# Setting the volume per atom of NiCu2PbS4 (I-4) by varying the strain along [001] under uniaxial stress

Which strain along [001] under uniaxial stress gives NiCu2PbS4 (I-4) a volume per atom of 19.691 Å³, within 0.004 Å³? We address this with revTPSS calculations in VASP. Calculations are available only at -1.6, -0.8, 0, +0.8 and +1.6 %.

We begin with -1.6 %, which gives 19.582 Å³. The result to date is too low. The next step follows from the fact that stretching a crystal usually gives it more volume. Setting -0.8 % gives 19.620 Å³. We draw a straight line through the last two results. It reaches the target at about +0.69 %. At +0.8 %, the nearest option, we obtain 19.683 Å³. The last step approached the target without reaching it. We push on to +1.6 % and obtain 19.704 Å³. The closest result, 19.683 Å³, comes from +0.8 %. It still lies outside the tolerance. The target of 19.691 Å³ lies between the results of the neighbouring settings +0.8 % and +1.6 %. A linear interpolation between them gives about +1.10 %. No setting therefore satisfies the target.

All runs are listed below in the order in which they were made.

| strain (%) | volume per atom (Å³) |
|---|---|
| -1.6 | 19.582 |
| -0.8 | 19.620 |
| 0.8 | 19.683 |
| 1.6 | 19.704 |